We look for the biaxial strain in the (001) plane that brings the mean nearest-neighbour distance of MgAuSb (half-Heusler) to 2.7882 Å, allowing a tolerance of 0.0010 Å. The calculations use HSE06 in VASP. Since calculations could be done at -2, -1, 0, +1 and +2 % only, the question must be answered among these values.

The first run, at 0 %, gives 2.8000 Å. Because stretching a crystal usually moves its atoms apart and the current value is too high, the search moves to -1 %. The result there is 2.7939 Å. The linear estimate from the last two runs is about -1.9 %. The nearest setting we can use is -2 %, giving 2.7883 Å. That is close enough to 2.7882 Å, and the search stops after three runs.